# Finding the pressure at which La2ScAlO6 (P4/mmm) reaches a target mean nearest-neighbour distance

We sought the pressure at which the mean nearest-neighbour distance of La2ScAlO6 (P4/mmm) reaches 2.0499 Å, within 0.0010 Å, using PBEsol calculations in Quantum ESPRESSO. Only the settings 0, 1.5, 3 and 6 GPa are accessible in the present set of runs.

Our initial setting of 3 GPa gives 2.0590 Å. At this stage the result was too high. It is known that pressure usually brings the atoms closer together, so 6 GPa was chosen next, giving 2.0496 Å. This lies within the tolerance, and the search for 2.0499 Å ended after two runs. The interpolated setting for exactly 2.0499 Å is about 5.90 GPa.